Matching a required band gap within crystals that contain arsenic

Candidates are taken from 14 crystals that contain arsenic and calculated one by one with VASP at the evGW@r2SCAN level, until one has a band gap within 0.040 eV of 1.833 eV. Structure relaxation was carried out with HSE06 prior to the calculations reported here.

Mean atomic mass of the candidates, known in advance:

```
candidate	mean atomic mass (u)
ZnSnAs2 (I-42d)	83
Sc3AlGa4As8 (Pm)	65
Cd2Si2AsP3 (C2)	56
Ga4SbAs3 (P6_3mc)	78
Ga4SbAs3 (Cmc2_1)	78
GaInAsP (Pmm2)	73
ScAlGa4In2As8 (Pm)	74
GaInAsP (I-4m2)	73
Ga4SbAs3 (Pm)	78
Cd2Sn2AsP3 (C2)	79
Sc2AlGa4InAs8 (Pm)	69
AlGa4In3As8 (Pm)	78
Cd2Ge2AsP3 (C2)	67
ZnSnAsP (I2_12_12_1)	72
```

Among crystals that contain arsenic, a higher mean atomic mass has mostly gone with a smaller band gap in earlier results, and the search uses this.

Candidate 1: Cd2Ge2AsP3, result 1.425 eV. Below target. A candidate with a lower mean atomic mass is taken: Cd2Si2AsP3, mean atomic mass = 56 u, giving 1.858 eV. Search complete: this crystal meets 1.833 eV.